**Searching crystals that contain gallium for a chosen band gap**

Which of 12 crystals that contain gallium has a band gap of 2.11 eV, within 0.05 eV? We calculated the band gap one candidate at a time with HSE06@PBE in GPAW 26.7.0. The crystal structures had been relaxed beforehand with PBEsol. The mean atomic mass, already known for every candidate, is listed below.

```
candidate      structure  mean atomic mass (u)
Al3GaIn2As3P3         Cm                  58.2
Al2GaIn3As4P2         Pm                  69.1
GaInSeS               Pm                  73.9
AlGa2InAsP3         Ima2                  56.1
GaInP2             I-42d                  61.6
Ba2TaGaO6         P4/mmm                  62.1
Ga3ClO4           P4/mmm                  38.6
Al2GaSb2As            Cm                  73.7
AlGa3In4P8          P3m1                  59.0
AlGaTe3               Cm                  95.9
Ga5InAs6              Cm                  76.1
AlGa6InAs2P6          P1                  56.0
```

Among crystals that contain gallium, a higher mean atomic mass has mostly gone with a smaller band gap in earlier results, and this guides which candidate to try.

The first candidate is Ga5InAs6, whose band gap comes out as 0.95 eV. As this falls short of the target, we moved to AlGa6InAs2P6, a crystal with a lower mean atomic mass (56.0 u), which gives 2.07 eV. This lies within the tolerance around the target of 2.11 eV, so this crystal is the one sought, found after two runs.